Candidates among crystals of space group Fm-3m with a prescribed formation energy

Which of 14 crystals of space group Fm-3m has a formation energy of -2.7030 eV/atom, within 0.1000 eV/atom? The formation energy is calculated for one candidate at a time, with r2SCAN in VASP.

Values of the mean nearest-neighbour distance from earlier calculations are given below for all candidates.

| candidate | mean nearest-neighbour distance (Å) |
|---|---|
| Mg2ZrHfO6 | 2.1924 |
| Sr2VAlO6 | 2.0485 |
| Cs3YBr6 | 3.1564 |
| Sr2LiReO6 | 2.0783 |
| Sr2ZrPbO6 | 2.2483 |
| BaGe2PbO6 | 2.1021 |
| Na3YCl6 | 2.8273 |
| BaSrPb6 | 3.5759 |
| Sr2ZnWO6 | 2.1125 |
| K3SbBr6 | 3.0836 |
| ZrSnPb2O6 | 2.2210 |
| K3BiCl6 | 2.9697 |
| FeRu7 | 2.6692 |
| AuBi3 | 3.3061 |

Among crystals of space group Fm-3m, a larger mean nearest-neighbour distance has mostly been found together with a higher formation energy in earlier results, and the selection was guided accordingly. The calculation for the first candidate, Mg2ZrHfO6, yields -2.8304 eV/atom. With the result too low, Sr2ZrPbO6 is taken next, as its mean nearest-neighbour distance of 2.2483 Å is larger. It gives -2.7358 eV/atom. The target -2.7030 eV/atom is thereby met, so this crystal was taken as the one looked for.